For MnSe (rock salt), we seek the thickness of a film with (001) faces that brings the work function to 4.2 eV, allowing a deviation of 0.1 eV. The values come from CP2K 2026.2 calculations with LDA. Calculations are available at 5.1, 7.7, 10.2 and 12.8 Å and at no other settings.

A first calculation is made at 5.1 Å and returns 4.4 eV. The first run was placed at one end of the range of settings, and its result came out too high. Only settings on one side are left to try, so the search moves to 10.2 Å, which gives 4.0 eV. The target lies between the results at 5.1 Å and 10.2 Å, so the next run is at 7.7 Å, between the two. It gives 4.2 eV. Since this falls within the tolerance, the search is complete.